### Tuning the formation energy of BaSnS2 (P2_1/c) by share of Sn replaced by Pb

We seek the share of Sn replaced by Pb for which the formation energy of BaSnS2 (P2_1/c) equals −1.320 eV/atom within 0.001 eV/atom. The calculations are done with PET-OMat-S using UPET. Runs were possible only at the settings 0, 25, 50, 75 and 100 %.

At 50 %, the calculation yields −1.315 eV/atom.
The value exceeds the target. A second run at 75 % is needed to find the direction. It yields −1.320 eV/atom.
The result falls within the tolerance. In total, the search took two runs.